The question addressed was which of 13 crystals that contain phosphorus would have a shortest interatomic distance of 1.953 Å with a tolerance of 0.050 Å. Calculations with r2SCAN in the unnamed plane-wave code were performed on one candidate at a time.

Values of the mean atomic mass, already known for every candidate, are given in the table below.

```
candidate          mean atomic mass (u)
K3P (P6_3/mmc)                     37.1
SbP (rock salt)                    76.4
GaP (zinc blende)                  50.3
NbP (I4_1md)                       61.9
AlP (zinc blende)                  29.0
YP (rock salt)                     59.9
LaP (CsCl type)                    84.9
YP (zinc blende)                   59.9
BiP (rock salt)                   120.0
BP (wurtzite)                      20.9
InP (zinc blende)                  72.9
BP (zinc blende)                   20.9
AsP (rock salt)                    52.9
```

Earlier work on crystals that contain phosphorus had shown a general tendency for a higher mean atomic mass to accompany a larger shortest interatomic distance, and the search followed this tendency. The first candidate was SbP, whose shortest interatomic distance came out as 2.800 Å. As the value exceeded the target, the next candidate was BP (wurtzite), whose mean atomic mass was lower at 20.9 u. The result was 1.959 Å. This result identified the crystal that had been sought, after two runs.